## Exercise: the biaxial strain in the (001) plane that gives ZrHfO4 (P-4m2) a chosen band gap

At what biaxial strain in the (001) plane is the band gap of ZrHfO4 (P-4m2) equal to 4.055 eV, within 0.030 eV? We answer with PW91 runs in GPAW. The geometries come from an earlier relaxation with another method, LDA. Only the settings 0, +0.8, +1.6 and +2.4 % can be used for runs.

A first run at 0 % yields 4.294 eV. Result of the first run: too high, at the end of the range. Hence the search continues on the one remaining side, with +1.6 %, which gives 3.989 eV.

The results at 0 % and +1.6 % bracket the target. The next run is at +0.8 %, in between, and gives 4.161 eV. The target 4.055 eV falls between the results for the adjacent settings +0.8 % and +1.6 %, and neither lies within the tolerance. The closest result is 3.989 eV, for +1.6 %. A linear estimate gives about +1.29 %.